**Selecting from crystals that contain germanium by effective electron mass**

Target: an effective electron mass of 0.267 mₑ, within 0.009 mₑ, among 9 crystals that contain germanium. Candidates are computed one by one using r2SCAN in VASP.

The minimum direct gap of each candidate is known from earlier calculations and listed below.

```
candidate   structure  minimum direct gap (eV)
SiGe11           P3m1                      0.5
Si5Ge7             C2                      1.2
Si4Ge5Sn           Cm                      0.8
Mg2CdGe3O6         Cm                      1.7
Al2Ge2O7         C2/c                      4.4
Hf3Ge3N8           Pm                      1.8
Ge5SnN8            Pm                      2.0
Ge5Te4S            Cm                      0.8
HfGe3O8          Cmmm                      2.6
```

Among crystals that contain germanium, a larger minimum direct gap has mostly gone with a larger effective electron mass in earlier results. The choice follows this.

The first candidate is SiGe11, with an effective electron mass of 0.042 mₑ. Too low. Next is HfGe3O8, with the larger minimum direct gap of 2.6 eV, giving 0.306 mₑ. By a straight line through the last two results, the target lies at a minimum direct gap of about 2.3 eV. The closest remaining crystal, Ge5SnN8 (2.0 eV), gives 0.226 mₑ. The search ends without a match. The results so far and the search rule put the wanted minimum direct gap between 2.0 eV and 2.6 eV, and no untried candidate falls in that range. The closest result was that of HfGe3O8, at 0.306 mₑ.